### Finding the share of Sc replaced by Zr that gives Sc4GaIn (P-6m2) a target density

For Sc4GaIn (P-6m2), find the share of Sc replaced by Zr that gives a density of 4.65 g/cm³, to within 0.10 g/cm³. You compute each setting with PBE in GPAW 26.7.0. Only the settings 0, 25, 50, 75 and 100 % are available for runs.

At 100 %, the first calculation yields 7.16 g/cm³.

The first value is too high, and the setting behind it already lies at the edge of the range. The remaining candidates all lie on one side, and 50 % comes next. It yields 5.86 g/cm³.

The last two runs, joined by a straight line, suggest about 3 %. The closest available choice is 0 %, and it yields 4.61 g/cm³.

The value is within the tolerance, and the search ends after three runs.